The aim is to find, among 8 films with (100) faces, a crystal whose ionisation energy comes to 9.45 eV within 0.08 eV. The ionisation energy of one candidate at a time is calculated with HSE06 in VASP. The calculations start from crystal structures that had previously been relaxed with PBE.

Values of the band gap for all candidates, taken from earlier calculations, appear in the following table.

```json
[
  {"candidate": "BaHCl(100)", "crystal structure": "P4/nmm", "film": "11.1 Å", "band gap (eV)": 4.4},
  {"candidate": "YTaO4(100)", "crystal structure": "I-4m2", "film": "6.0 Å", "band gap (eV)": 3.0},
  {"candidate": "AlGa2SbAs2(100)", "crystal structure": "I-4m2", "film": "8.4 Å", "band gap (eV)": 1.5},
  {"candidate": "Mg6SiGeSn(100)", "crystal structure": "Imm2", "film": "9.2 Å", "band gap (eV)": 0.9},
  {"candidate": "SiO2(100)", "crystal structure": "P4_12_12", "film": "7.6 Å", "band gap (eV)": 7.4},
  {"candidate": "K4NaCl5(100)", "crystal structure": "C2/m", "film": "19.1 Å", "band gap (eV)": 4.7},
  {"candidate": "Pb3SeS2(100)", "crystal structure": "C2/m", "film": "6.4 Å", "band gap (eV)": 0.5},
  {"candidate": "Si3Se2O4(100)", "crystal structure": "–", "film": "8 Å, Se at the surface", "band gap (eV)": 4.6}
]
```

Since earlier results for films with (100) faces show that those with a larger band gap mostly also have a higher ionisation energy, the band gap served as a guide in choosing the next candidate. Calculating AlGa2SbAs2(100) first yields an ionisation energy of 5.21 eV. The value falls short, so SiO2(100) is calculated next, as its band gap of 7.4 eV is larger. This gives 9.40 eV. This crystal is the one that was looked for, and the search stopped here.